Suppose we want the density of Zn3Ag3Ge2 (Pmm2) to be 7.89 g/cm³, give or take 0.01 g/cm³. What biaxial strain in the (001) plane is needed? Calculations with PBE, using the unnamed code, will tell us. Only the following settings are available for the runs: 0, +0.8, +1.6 and +2.4 %.

Starting at 0 %, we obtain 8.01 g/cm³.

So far the value is too high. Since stretching a crystal usually lowers its density, the next setting to try is +1.6 %, which gives 7.93 g/cm³.

A straight line through the last two runs reaches the target at about +2.40 %. The nearest setting available is +2.4 %, which gives 7.89 g/cm³.

This lies within the tolerance, so the search is finished after three runs.